Among 9 crystals of two elements, I look for one with a band gap of 4.56 eV, allowing 0.20 eV either way. Each candidate is calculated separately with r2SCAN+D3(BJ) in the unnamed code. For the structures themselves I relied on a prior relaxation with PBE+D3(BJ). For every candidate I already know the mean atomic mass, as the following table shows.

```
candidate  structure  mean atomic mass (u)
SnS2          P6_3mc                  60.9
Sb8Te9          R-3m                 124.9
TiCl4           C2/c                  37.9
BiF5            I4/m                  50.7
HfCl4           C2/c                  64.1
WSe2        P6_3/mmc                 113.9
As8Te9          R-3m                 102.8
AsF5            I4/m                  28.3
WTe2          Pmn2_1                 146.3
```

Earlier results on crystals of two elements link a higher mean atomic mass to a smaller band gap in most cases, and I rely on that when picking candidates. I start with TiCl4, whose band gap comes out as 2.64 eV. Too low, so the next candidate should have a lower mean atomic mass. I pick AsF5, with 28.3 u, which gives 4.69 eV. That matches the target of 4.56 eV, and I stop after two runs.